## Crystals that contain nickel: screening for a given density of states at the Fermi level

Among 11 crystals that contain nickel, I wanted one with a density of states at the Fermi level of 0.8 states/eV per atom, to within 0.1 states/eV per atom. The density of states at the Fermi level was calculated with PBE in VASP for one candidate at a time. I collected the mean nearest-neighbour distance of the candidates from earlier calculations in this table:

| candidate | mean nearest-neighbour distance (Å) |
|---|---|
| InNi2As (Pmn2_1) | 2.443 |
| NiSi2 (I4/mmm) | 2.334 |
| Mn3CoNi2P3 (Amm2) | 2.250 |
| LiMg2In2Ni3 (P-4m2) | 2.696 |
| NbNiMo2 (Heusler) | 2.703 |
| CoNiMo (I4mm) | 2.531 |
| FeCoNi2 (P4/mmm) | 2.477 |
| FeNi3 (Cu3Au type) | 2.505 |
| Ni6Sn2P (P-62m) | 2.344 |
| NiIrSi2 (Pmn2_1) | 2.369 |
| Ti3Ni3SiGe2 (P-62m) | 2.459 |

I chose the next candidate using a trend from earlier results for crystals that contain nickel: where the mean nearest-neighbour distance is larger, the density of states at the Fermi level is mostly higher as well. I began with NiIrSi2 and got 0.2 states/eV per atom. Too low. I moved to CoNiMo, whose mean nearest-neighbour distance is larger at 2.531 Å, and got 1.1 states/eV per atom. The linear estimate from the last two points gives a mean nearest-neighbour distance of about 2.477 Å. Of the remaining crystals, FeCoNi2 comes closest at 2.477 Å, with 0.8 states/eV per atom. This crystal fits the target within the tolerance, and I stopped the search after three runs.